## Finding the biaxial strain in the (010) plane that gives Ga4GeO8 (C2/m) a chosen density

For Ga4GeO8 (C2/m), a density of 5.415 g/cm³ is targeted, with a tolerance of 0.010 g/cm³. The biaxial strain in the (010) plane is varied, and each setting is calculated with GFN1-xTB in tblite. The calculations are available only at the following settings: -2, -1, 0, +1 and +2 %.

The initial setting is 0 %. It gives 5.317 g/cm³. The last result was too low. The correction follows from the fact that stretching a crystal usually lowers its density. The next run was made at −2 %. This gave 5.458 g/cm³. A linear estimate from the last two results points to about −1.4 %. The run at −1 %, the closest available setting, gives 5.388 g/cm³. The target of 5.415 g/cm³ is not reached within the tolerance by any available setting. It lies between the results for −2 % and −1 %, which are neighbours in the range. The result for −1 % is nearer, at 5.388 g/cm³. A linear estimate puts the target at about −1.4 %.